**Matching a wanted work function within a set of films that contain gallium**

Which of 12 films that contain gallium has a work function of 3.57 eV, within 0.04 eV? We calculate the work function one candidate at a time with PBEsol in GPAW 26.7.0.

We start from the mean nearest-neighbour distance of each candidate, known from earlier calculations:

| candidate | crystal structure | film | mean nearest-neighbour distance (Å) |
|---|---|---|---|
| KGa2In2(100) | I4/mmm | 9.2 Å | 2.85 |
| AlGa2Pt2(0001) | – | 10 Å, Al at the surface | 2.57 |
| Al3Ga2(010) | Immm | 4.1 Å | 2.75 |
| GaInS3(001) | C2/m | 14.0 Å | 2.35 |
| Ta2GaC(10-10) | P6_3/mmc | 8.0 Å | 2.28 |
| Li3Ga2(0001) | R-3m | 9.2 Å | 2.59 |
| YGaPb(10-10) | P-62m | 13.3 Å | 2.85 |
| BaSrAlGa3(11-20) | P3m1 | 4.4 Å | 2.74 |
| AlGaCu(110) | half-Heusler | 12.2 Å | 2.48 |
| LiGaSnAs2(11-20) | – | 8 Å, Ga at the surface | 2.60 |
| ZnAlGa(0001) | R-3m | 6.9 Å | 2.54 |
| GaBSb2(11-20) | P3m1 | 6.0 Å | 2.23 |

Earlier results for films that contain gallium point to a trend. A larger mean nearest-neighbour distance mostly comes with a smaller work function, so we pick candidates accordingly.

We start with GaInS3(001). Its work function comes out as 5.64 eV.

That result is too high, so a crystal with a larger mean nearest-neighbour distance comes next: KGa2In2(100), whose mean nearest-neighbour distance is 2.85 Å. It gives 3.59 eV.

The value is within the tolerance, so the search ends with this crystal after two runs.